We want to know the pressure for which the effective hole mass of LiH2N (I-4) comes to 4.98 mₑ within 0.20 mₑ. Calculations with GLLB-SC, carried out in GPAW 26.7.0, will tell us. The structures entering these calculations come from an earlier relaxation with PBEsol. You are limited to the settings 0, 2, 4 and 6 GPa, and no runs can be made at values in between.

Our first run is at 0 GPa, and it comes out at 6.32 mₑ.

Since the first run already sat at an end of the range and came out too high, the search can only move the other way. 2 GPa gives 5.04 mₑ.

This result is within the tolerance, which completes the search.